The aim is to find the biaxial strain in the (10-10) plane at which the in-plane stress of Be (hcp) equals -2.448 GPa, within a tolerance of 0.500 GPa. The calculations use PBEsol in the unnamed code. The set of settings at which calculations were possible is limited to -1.5, -0.75, +0.75 and +1.5 %.

The search begins at +1.5 %, where the value obtained is 4.815 GPa. The value obtained so far is too high. Since more stretching needs more tensile stress, the next run uses -0.75 %, which gives -2.677 GPa. The target is thus reached within the tolerance, and the search ends here. Interpolating between the calculated points, a value of exactly -2.448 GPa would correspond to roughly -0.681 %.